Which of 12 crystals that contain gallium has a minimum direct gap of 1.104 eV, within 0.070 eV? To answer this, the minimum direct gap is calculated for one candidate at a time with PBEsol in CP2K 2026.2.

Each candidate's volume per atom, from earlier calculations, appears in the table below.

| candidate | volume per atom (Å³) |
|---|---|
| Ca2TaGaO6 (I4/m) | 11.56 |
| SrLiGaP2 (I-4m2) | 19.55 |
| Al2GaInP4 (R3m) | 21.88 |
| Ga3InO6 (Cm) | 11.49 |
| Al5GaP6 (P3m1) | 20.72 |
| Ga2InBiO6 (R3) | 12.23 |
| CsGaO2 (Fd-3m) | 18.91 |
| AlGa2InP4 (R3m) | 21.78 |
| ScAl2GaS6 (R3) | 18.38 |
| ScGa2InO6 (P-3m1) | 11.44 |
| Ga2InP3 (Imm2) | 21.96 |
| Al2GaSbAs2 (Cm) | 25.39 |

Guided by earlier results for crystals that contain gallium, in which a larger volume per atom mostly came with a smaller minimum direct gap, the search picks its candidates accordingly.

1. The first candidate is Ga3InO6, with a calculated minimum direct gap of 1.295 eV.
2. Since the result exceeds the target, the next candidate is Ga2InBiO6, with a larger volume per atom of 12.23 Å³. Its result is 2.318 eV.
3. Contrary to the rule of thumb, Ga2InBiO6 gives a value further from the target, which shows that the volume per atom is not the only factor. Further candidates are calculated. A larger volume per atom is needed after this high result, and ScAl2GaS6, at 18.38 Å³, is calculated next, giving 1.546 eV.
4. According to a linear estimate from the last two results, the target corresponds to a volume per atom of about 21.90 Å³. The nearest remaining candidate is Al2GaInP4, at 21.88 Å³, which yields 1.196 eV.
5. From a straight line through the two latest points, a volume per atom of about 22.80 Å³ is expected to meet the target. Next comes Ga2InP3, whose volume per atom of 21.96 Å³ is the closest available, with a result of 1.074 eV.

This crystal is therefore the one sought, and the search ends.